So here's the problem: of 9 crystals that contain lead, which one has a band gap of 1.895 eV, to within 0.090 eV? We'll compute the band gap one candidate at a time, with LDA in Quantum ESPRESSO.

From earlier calculations, we already know the mean nearest-neighbour distance of each candidate:

<table>
<tr><th>candidate</th><th>structure</th><th>mean nearest-neighbour distance (Å)</th></tr>
<tr><td>Y3PbS4</td><td>Pm-3m</td><td>2.76</td></tr>
<tr><td>CdPtPb</td><td>Imma</td><td>2.78</td></tr>
<tr><td>HgPbSeS</td><td>P3m1</td><td>2.63</td></tr>
<tr><td>BaHf2PbO6</td><td>P4/mmm</td><td>2.21</td></tr>
<tr><td>PbZrO3</td><td>cubic perovskite</td><td>2.22</td></tr>
<tr><td>ZrTiPb2O6</td><td>P4/mmm</td><td>2.12</td></tr>
<tr><td>Nb6SiPb</td><td>Pm-3</td><td>2.57</td></tr>
<tr><td>MgPbS2</td><td>P-4m2</td><td>2.53</td></tr>
<tr><td>PbO</td><td>zinc blende</td><td>2.38</td></tr>
</table>

We can lean on what is known for crystals that contain lead. There, those with a larger mean nearest-neighbour distance have mostly shown a smaller band gap, and this guides the choice. Let's begin with BaHf2PbO6. Its band gap is 3.530 eV. Since that's too high, we look for a larger mean nearest-neighbour distance. For Nb6SiPb the mean nearest-neighbour distance is 2.57 Å, and the result is 0.000 eV. Fitting a straight line through the last two results gives a mean nearest-neighbour distance near 2.38 Å. We pick PbO, at 2.38 Å, the nearest one left, and get 0.226 eV. Since that's too low, we look for a smaller mean nearest-neighbour distance. For PbZrO3 the mean nearest-neighbour distance is 2.22 Å, and the result is 2.366 eV. So where does that leave us? Going by the results so far and the rule we used to steer the search, the crystal we want should have a mean nearest-neighbour distance somewhere between 2.22 Å and 2.38 Å. None of the candidates we haven't tried yet falls in that window. The closest we got was PbZrO3, at 2.366 eV, so after four runs this is where the search ends without a match.